### Screening films with (001) faces that contain oxygen for a target work function

This brief searches 10 films with (001) faces that contain oxygen for a work function of 5.090 eV within 0.100 eV. Candidates are calculated one by one with PBEsol in Quantum ESPRESSO.

For each candidate, the mean nearest-neighbour distance from earlier calculations is as follows.

```
candidate          crystal structure                     film  mean nearest-neighbour distance (Å)
Mg5Zn3Hg2O10(001)                  –  11 Å, Hg at the surface                                2.094
Ba2RuO4(001)                  I4/mmm                   13.3 Å                                2.208
BaCuPbO3(001)                      –  13 Å, Pb at the surface                                2.144
Ba2PdO3(001)                    Immm                    6.6 Å                                2.270
Ca2CuO3(001)                    Immm                   12.0 Å                                2.051
Sr2VO4(001)                   I4/mmm                   12.6 Å                                2.096
Ag2AuO6(001)                       –   7 Å, Ag at the surface                                2.076
RuO2(001)                     rutile                    7.7 Å                                1.881
CoO(001)                   rock salt                   12.5 Å                                2.028
IrO2(001)                   I4_1/amd                    9.6 Å                                1.967
```

Among films with (001) faces that contain oxygen, a larger mean nearest-neighbour distance has mostly gone with a smaller work function in earlier results. The choice follows this.

The first candidate is Ca2CuO3(001), with a work function of 2.687 eV.

That is too low. The next candidate has a smaller mean nearest-neighbour distance: IrO2(001) (1.967 Å), which gives 5.032 eV.

The result is close enough to the target, and the search among crystals stops here.